The strain along [110] under uniaxial stress is varied until the volume per atom of Mn2ZnAu (P4/mmm) comes to 14.427 Å³, within 0.009 Å³. The runs use PBEsol in GPAW 26.7.0. Runs can only be done at -1, 0, +1 and +2 %.

The first setting is 0 %, and it gives 14.301 Å³. The current result is too low, and stretching a crystal usually gives it more volume. The search therefore continues with +2 %, which gives 14.431 Å³. This result is close enough to the target, so no further run is needed.